Our question is simple to state: what strain along [100] under uniaxial stress brings the uniaxial stress of ZrTa3C4 (C2/m) to −4.06 GPa, to within 0.70 GPa? Calculations with PBEsol in VASP will tell us. Runs are available at -1.6, -0.8, +0.8 and +1.6 % and at no other settings.

Our starting point is +0.8 %, which gives 3.62 GPa. Our current value is too high. Because more stretching needs more tensile stress, the next run uses −0.8 %, and the result is −3.65 GPa. This result is close enough to the target, so the search stops after two runs.